# Finding a crystal with the right minimum direct gap among crystals that contain magnesium

Which of these 12 crystals that contain magnesium has a minimum direct gap of 2.59 eV, give or take 0.08 eV? We go through them one by one, computing the minimum direct gap with PBE in VASP. Earlier calculations provide the mean nearest-neighbour distance for all of the candidates, collected in this table:

<table>
<tr><th>candidate</th><th>structure</th><th>mean nearest-neighbour distance (Å)</th></tr>
<tr><td>MgBeSe2</td><td>P6_3mc</td><td>2.330</td></tr>
<tr><td>MgZnSn2O6</td><td>R3</td><td>2.060</td></tr>
<tr><td>MgZn2Se3</td><td>P3m1</td><td>2.503</td></tr>
<tr><td>Mg6HgS7</td><td>R-3m</td><td>2.629</td></tr>
<tr><td>Mg2HgTe2Se</td><td>I-4m2</td><td>2.732</td></tr>
<tr><td>MgCdS2</td><td>R-3m</td><td>2.662</td></tr>
<tr><td>MgTi2O5</td><td>Cmc2_1</td><td>1.926</td></tr>
<tr><td>Mg8Te3Se2S3</td><td>Pm</td><td>2.569</td></tr>
<tr><td>MgZnTeSe</td><td>P3m1</td><td>2.610</td></tr>
<tr><td>Mg2SnSe3</td><td>Immm</td><td>2.773</td></tr>
<tr><td>Mg3CdS4</td><td>Pm-3m</td><td>2.655</td></tr>
<tr><td>MgPb2F6</td><td>P-3m1</td><td>2.297</td></tr>
</table>

We lean on earlier results for crystals that contain magnesium here, which show that those with a larger mean nearest-neighbour distance mostly have a smaller minimum direct gap. We start with MgZnTeSe, and its minimum direct gap comes out as 0.47 eV. The value is too low. The next choice is therefore MgPb2F6, which has a smaller mean nearest-neighbour distance of 2.297 Å, and its result is 4.80 eV. The linear estimate from the last two results is a mean nearest-neighbour distance of about 2.457 Å. Of those left, MgZn2Se3 is nearest, with 2.503 Å, and it comes out at 1.39 eV. Following a straight line through the last two results lands at a mean nearest-neighbour distance near 2.431 Å. MgBeSe2, at 2.330 Å, is the nearest remaining match, and it gives 2.60 eV. So this is the crystal we were looking for.